## Setting the strain along [010] under uniaxial stress to obtain a given volume per atom for Cu2SnS3 (Cc)

For Cu2SnS3 (Cc), we search for the strain along [010] under uniaxial stress that gives a volume per atom of 19.897 Å³, within 0.010 Å³, using PET-MAD-S 1.6 as implemented in UPET. We compute this quantity only at -3.6, -2.4, -1.2 and 0 %.

We start at 0 % and obtain 19.981 Å³.

Because stretching a crystal usually gives it more volume and the present value is too high, we choose -1.2 % as the next setting. It gives 19.898 Å³.

With this value inside the tolerance around the target of 19.897 Å³, the search concludes.